For SnO (Pmn2_1) we ask which number of layers gives a minimum direct gap of 1.980 eV within 0.040 eV. The answer comes from a series of PBE+D3(BJ) calculations carried out in Quantum ESPRESSO. We can only run the calculation at the following settings: 1, 2, 3 and 4 layers.

Our first calculation is at 3 layers. It gives 2.088 eV. Too high. With only one point we do not yet know which way to move, so we run at 4 layers and get 1.993 eV. This is close enough to 1.980 eV, so the search is complete after two runs.